Using r2SCAN-L in VASP 6.6.1, we search for the shear strain between [001] and [100] that brings the mean nearest-neighbour distance of WSi2 (I4/mmm) to 2.5931 Å, accepting any result within 0.0008 Å. We can run the calculation at 0, +1.8, +3.6 and +5.4 %, but not at settings between these values.

At 0 %, the starting point, the result is 2.5946 Å. The first run already used the setting at the end of the range, and its value came out too high. Only settings on one side remain, so the next run used +3.6 %, which gave 2.5861 Å. With the target lying between the results at 0 % and +3.6 %, the next setting is +1.8 %, and it yields 2.5904 Å. Settings 0 % and +1.8 % sit next to each other and their results enclose the target of 2.5931 Å. Neither is close enough to count. The nearer one is 0 %, which gave 2.5946 Å. Drawing a straight line between the two results, the target would be met at roughly +0.6 %.